### A crystal of the required electronic permittivity among crystals of space group I4/mmm

Out of 13 crystals of space group I4/mmm, the aim was to find one with an electronic permittivity of 2.75, allowing 0.10. Candidates were calculated one after another with PBE in VASP.

The table below lists the band gap of each candidate, taken from earlier calculations.

| candidate | band gap (eV) |
|---|---|
| BaC2 | 1.6 |
| Cs2RbCl3 | 4.8 |
| Ba2SrHf4SnO12 | 3.5 |
| SrC2 | 1.7 |
| Sr2TiO4 | 2.0 |
| MgC2 | 1.8 |
| Cs2Ca2BrCl5 | 5.0 |
| Cs2InAuBr6 | 1.0 |
| Ca4As2O | 1.2 |
| Cd2SiO4 | 0.4 |
| Ba2HfO4 | 3.5 |
| Al2O3 | 4.3 |
| CaC2 | 1.4 |

Among crystals of space group I4/mmm, earlier results showed that the electronic permittivity was mostly lower where the band gap was larger. The search followed this trend.

The first candidate was BaC2, whose electronic permittivity came out as 3.47. The last value exceeded the target, so Sr2TiO4, with its larger band gap of 2.0 eV, was calculated next, giving 5.00. For Sr2TiO4, the result went the wrong way despite the rule of thumb. Clearly band gap was not all that mattered, and the search continued. Since the last result was too high, a candidate with a larger band gap was taken. For Cs2RbCl3 (4.8 eV), 2.34 was obtained. Drawing a straight line through the last two results, we estimated that the target lay at a band gap of about 4.4 eV. The closest remaining candidate was Al2O3 (4.3 eV), which gave 2.70. This crystal met the target within the tolerance, and the search ended after four runs.